We search 10 films with (0001) faces for a minimum direct gap of 2.13 eV, within 0.20 eV, running PBEsol in VASP 6.6.1 for one candidate at a time.

We start from the mean nearest-neighbour distance of each candidate, known from earlier calculations:

| candidate | crystal structure | film | mean nearest-neighbour distance (Å) |
|---|---|---|---|
| SnO2(0001) | P3_121 | 8.3 Å | 1.9567 |
| CO2(0001) | – | 8 Å, O at the surface | 1.3337 |
| Li2MgPb(0001) | P6_3/mmc | 4.3 Å | 2.7693 |
| Bi2O3(0001) | R-3c | 9.2 Å | 2.1907 |
| Mg2Pt3O8(0001) | R-3m | 9.7 Å | 2.0116 |
| Ga2O3(0001) | R-3c | 4.5 Å | 1.8257 |
| CaMg2Sb2(0001) | P-3m1 | 14.9 Å | 2.8823 |
| Sc2Al8O15(0001) | – | 11 Å, Sc at the surface | 1.8514 |
| LuOF(0001) | R-3m | 18.6 Å | 2.2591 |
| CaCd2Sb2(0001) | – | 8 Å, Cd at the surface | 2.8453 |

For films with (0001) faces, earlier results show that the minimum direct gap is mostly smaller where the mean nearest-neighbour distance is larger. We let this guide the search.

For Li2MgPb(0001), the first crystal calculated, the minimum direct gap is 0.26 eV.

That's too low, so next is a crystal with a smaller mean nearest-neighbour distance: Bi2O3(0001), at 2.1907 Å. It gives 2.00 eV.

This is the crystal we were looking for, so the search ends here.